At which biaxial strain in the (111) plane does the strain normal to the plane of AsTe (rock salt) reach -1.38 %, within 0.20 %? Calculations with PBEsol in GPAW 26.7.0 answer the question. Calculations are available only at -1, -0.5, +0.5 and +1 %.

At -0.5 %, the first calculation gives 0.81 %. So far the value is too high. It is known that a crystal that is stretched in a plane usually gets thinner across it, and this points to +1 % as the next setting. The calculation there gives -1.49 %. This meets the target of -1.38 % within the tolerance, which ends the search.